## Searching point defects in crystals that contain zinc for a crystal of given change in volume per atom

Goal: find, among 10 point defects in crystals that contain zinc, one with a change in volume per atom of 4.96 % (±0.20 %). Each candidate is calculated in turn with LDA in SIESTA.

Each candidate's distance to the site's neighbours, from earlier calculations:

```
candidate,crystal structure,defect,mean distance to neighbours (Å)
Mg7ZnO8,Cmmm,7.14% Au,2.264
ZnCdTe2,P-4m2,25% Bi,3.015
Mg5ZnO6,P2/m,8.33% N,2.101
Zn3Cd2Te5,I-4m2,20% I,2.931
MgZnO2,Pmma,"12.5% Al, +2% biaxial strain in the (100) plane",1.894
MgZn2CdS4,Amm2,"In-doped, cell of 32 atoms",2.613
MgZnSe2,P3m1,16.7% Sb,2.751
ZnO,wurtzite,5.56% N,1.915
Mg3ZnCd2Se6,Cm,16.7% P,2.487
Mg2ZnCdO4,P3m1,6.25% Cl,2.365
```

Among point defects in crystals that contain zinc, those with a larger distance to the site's neighbours have mostly had a larger change in volume per atom in earlier results. That guides which candidate to try.

First candidate Mg3ZnCd2Se6 with 16.7% P, result −1.33 %.

Fell short. Next, ZnCdTe2 with 25% Bi, whose distance to the site's neighbours is larger at 3.015 Å, gives 4.99 %.

So this one matches 4.96 %, and the search ends here.